The strain normal to the plane of MgSiO3 (R-3) as a function of biaxial strain in the (0001) plane, with a search for a target value

I look for the biaxial strain in the (0001) plane at which the strain normal to the plane of MgSiO3 (R-3) comes to 1.43 %, within 0.10 %, using r2SCAN in GPAW. I can give results for -3, -1.5, +1.5 and +3 % only, since these are the settings at which runs are possible.

The run at -1.5 % comes first and gives 0.68 %. So far the result is too low, and a crystal that is stretched in a plane usually gets thinner across it. I therefore tried -3 % next and got 1.38 %. With this, the search is done. The result is within the tolerance, and it took two runs.